Using PBE0@PBE in GPAW, I searched for the share of Cl replaced by F that brings the band gap of Cs2CdCl4 (I4/mmm) to 6.8 eV, within 0.1 eV. Before these calculations, the crystal structures were relaxed with PBE. The available settings are 0, 25, 50, 75 and 100 %. No runs are possible between or beyond these values.

The first run, at 50 %, gave 5.5 eV. The value is too low, and one run alone does not show the direction. A second run at 75 % gave 6.0 eV.

That moved toward the target without reaching it. I continued to 100 % and got 6.8 eV. Since this lies within the tolerance, no further runs were needed. The search took three runs in total.